# Films with (11-20) faces: screening for a given electron affinity

Which of these 10 films with (11-20) faces has an electron affinity of 3.40 eV, within 0.04 eV? I calculated the electron affinity with PBEsol in GPAW, one candidate at a time. For each candidate, the band gap from earlier calculations is as follows.

| candidate | crystal structure | film | band gap (eV) |
|---|---|---|---|
| Na2Li2TeSe(11-20) | R3m | 9.4 Å | 2.251 |
| ZnSiBiAs(11-20) | R3m | 4.2 Å | 0.730 |
| MgZnS2(11-20) | R3m | 5.8 Å | 2.783 |
| AlP(11-20) | wurtzite | 11.6 Å | 1.726 |
| Si3Sn(11-20) | R3m | 6.1 Å, H-capped | 1.373 |
| CdTe(11-20) | wurtzite | 9.2 Å | 1.672 |
| AlCuTe2(11-20) | P3m1 | 4.2 Å | 1.757 |
| ZnGeN2(11-20) | P3m1 | 4.8 Å | 0.560 |
| Ga2InSbAs2(11-20) | P3m1 | 8.4 Å | 0.818 |
| KAsF6(11-20) | R-3 | 3.7 Å | 5.599 |

The choice follows a trend seen earlier among films with (11-20) faces, where a larger band gap mostly goes with a smaller electron affinity.

1. The first candidate is ZnSiBiAs(11-20), and its electron affinity comes out as 4.22 eV.
2. Above the target, so I went to a larger band gap. Na2Li2TeSe(11-20) (2.251 eV) gives 2.22 eV.
3. A straight line through the last two results puts the target at a band gap of about 1.354 eV. The nearest candidate left is Si3Sn(11-20) (1.373 eV), and it gives 3.41 eV.

This is the crystal I was looking for, so the search ends here.